Among 12 crystals that contain boron, we look for one whose band gap lies within 0.2 eV of 9.2 eV. The calculations use VASP 6.6.1 at the r2SCAN level, one candidate at a time.

The mean atomic mass of each candidate is already known and is listed below.

| candidate | structure | mean atomic mass (u) |
|---|---|---|
| RbZn2BCl2O3 | R32 | 38 |
| NaMgBO3 | C2/c | 18 |
| B2O3 | Cmc2_1 | 14 |
| Ga2BAs3 | P3m1 | 63 |
| YScB2N4 | Cm | 26 |
| Al3B3AsN5 | Amm2 | 22 |
| Mo2BC | R-3m | 54 |
| Al5B2N7 | R3m | 18 |
| B3AsP2 | Imm2 | 28 |
| AlB3As3N | P3m1 | 37 |
| Ru2B3 | P6_3/mmc | 47 |
| Lu2CoRu5B4 | Cmmm | 80 |

In earlier results for crystals that contain boron, crystals whose mean atomic mass is higher mostly have a band gap that is smaller. This trend steers the search. We begin with AlB3As3N, which gives 0.0 eV. Too low. The next choice is B2O3, whose mean atomic mass of 14 u is lower, and it yields 9.3 eV. This is the crystal the search was looking for, so it ends here.